### Finding the strain along [100] under uniaxial stress that gives GaAlP2 (P-4m2) a chosen mean nearest-neighbour distance

At which strain along [100] under uniaxial stress does the mean nearest-neighbour distance of GaAlP2 (P-4m2) come to 2.3740 Å, within 0.0006 Å? The following runs with PBE in the unnamed code settle this. The available settings are -1.5, -0.75, 0, +0.75 and +1.5 %. Calculations at any other setting cannot be requested.

The first run, at 0 %, gives 2.3831 Å. So far the result is too high, and stretching a crystal usually moves its atoms apart. The search therefore moves to -1.5 %, on the side that corrects this, and obtains 2.3737 Å. The result is within the tolerance, which ends the search.